This entry records a search for the pressure that brings the density of TiN (rock salt) to 5.68 g/cm³, with a tolerance of 0.01 g/cm³. Each run uses GFN1-xTB in tblite. Runs can be carried out at 0, 1.5, 3 and 4.5 GPa, and nowhere in between.

The search begins at 1.5 GPa, which gives 5.64 g/cm³. At this stage the result is too low. It is known that pressure raises the density, so the search moved to 3 GPa, which gave 5.68 g/cm³. This lies within the tolerance, so the search ends here.